## Exercise: choosing among films with (100) faces by ionisation energy

Problem: 10 films with (100) faces are candidates for an ionisation energy of 8.85 eV, within 0.10 eV. We calculate them one by one with r2SCAN in VASP. From earlier calculations, the candidates have the following values of mean nearest-neighbour distance.

| candidate | crystal structure | film | mean nearest-neighbour distance (Å) |
|---|---|---|---|
| Cd5Se2S3(100) | I-4m2 | 6.3 Å | 2.531 |
| Cd2SeS(100) | Pmn2_1 | 6.3 Å | 2.524 |
| Al2Ga3As5(100) | I-4m2 | 6.0 Å | 2.439 |
| InI(100) | Cmcm | 4.7 Å | 3.210 |
| SnO2(100) | Pbcn | 9.5 Å | 2.013 |
| Al2InSbAs2(100) | Imm2 | 10.5 Å | 2.514 |
| NbVBi2O8(100) | I-4m2 | 11.1 Å | 1.870 |
| CdHg4S5(100) | Imm2 | 4.2 Å | 2.472 |
| AlIn2Sb3(100) | I-4m2 | 9.2 Å | 2.751 |
| GeO2(100) | rutile | 11.1 Å | 1.855 |

Guide: in earlier results for films with (100) faces, the ionisation energy is mostly lower where the mean nearest-neighbour distance is larger.

The first candidate is CdHg4S5(100), with an ionisation energy of 5.82 eV.

The result is below the target, so we move to a smaller mean nearest-neighbour distance and take GeO2(100), at 1.855 Å. Result: 8.80 eV.

This is the one looked for. It agrees with 8.85 eV within the tolerance.